**Lattice parameter b of Al2GaSb2As (Imm2) as a function of pressure, and where it meets the target**

We want to know at which pressure the lattice parameter b of Al2GaSb2As (Imm2) comes to 12.50 Å, give or take 0.02 Å. The calculations were done with PBEsol in Quantum ESPRESSO. I should say that runs are possible at 0, 1.5, 3, 4.5 and 6 GPa and at nothing in between.

Starting at 0 GPa, the result was 12.70 Å. Up to now the value is too high. It is known that pressure usually shortens the lattice parameters. Following that, the search moves on to 3 GPa, where the result is 12.50 Å. That meets the target within the tolerance, so there was no need to go further. In all, the search used two runs.